Target: a strain normal to the plane of 1.19 % for GeSb2Te4 (R-3m), within 0.10 %. Setting to vary: biaxial strain in the (0001) plane. Each value is calculated with WC in SIESTA. The available settings are -1, -0.5, +0.5 and +1 %. No other values can be run.

The first run is at -0.5 %. It gives 0.59 %. So far the value is too low. Physics helps here: a crystal that is stretched in a plane usually gets thinner across it. The next run therefore uses -1 % and gives 1.19 %. So -1 % is the answer. It gives 1.19 %, which meets the target of 1.19 %.